The aim was to find the strain along [010] under uniaxial stress at which the density of Ta2AsP (Imm2) reached 11.69 g/cm³, within 0.01 g/cm³. Calculations with MACE-MPA-0 in MACE were used to answer this. Runs were possible only at the following settings: 0, +1.5, +3 and +4.5 %.

The search began at 0 %, which gave 11.77 g/cm³. Because stretching a crystal usually lowers its density, a result that was too high indicated which side to search next. The workflow ran +3 % and obtained 11.63 g/cm³. Following a straight line through the last two points, the target was expected at about +1.7 %. The next run, at +1.5 %, gave 11.70 g/cm³. The result lay close enough to the target of 11.69 g/cm³, so the search stopped here.